This search varies the share of Se replaced by Cl for HfSnTeSe3 (P3m1). The target is a lattice parameter a of 3.832 Å, give or take 0.001 Å. The calculations use PBE+D3(BJ) in VASP. The settings available for runs are 0, 3.7, 8.33 and 16.67 %, and no others.

A run at 0 % comes first. It gives 3.816 Å. The first run sat at the edge of the available settings. Its value came out too low. All remaining candidates lie on one side, and 3.7 % is next. It yields 3.821 Å. The last two runs, joined by a straight line, hit the target near 11.8 %. The closest available setting is 8.33 %, which gives 3.827 Å. The direction was right, the step too short. So we continue to 16.67 %. The result is 3.832 Å. This is within the tolerance of the target, 3.832 Å. The search ends here, after four runs.